At which biaxial strain in the (001) plane does the minimum direct gap of NbSbO4 (Pna2_1) reach 3.04 eV, within 0.01 eV? Calculations with r2SCAN in the unnamed plane-wave code answer this. Runs can be performed at -1, -0.5, 0, +0.5 and +1 % and at no other setting.

At 0 %, the first result is 3.10 eV. Too high. One run gives no direction, so a second is made at +0.5 %: 3.14 eV. Wrong direction. The next run, on the other side at -1 %, gives 2.98 eV. The last two runs, joined by a straight line, reach the target at about -0.44 %. The run at -0.5 %, the nearest setting, yields 3.04 eV. The result is within the tolerance, so the search stops here, after four runs.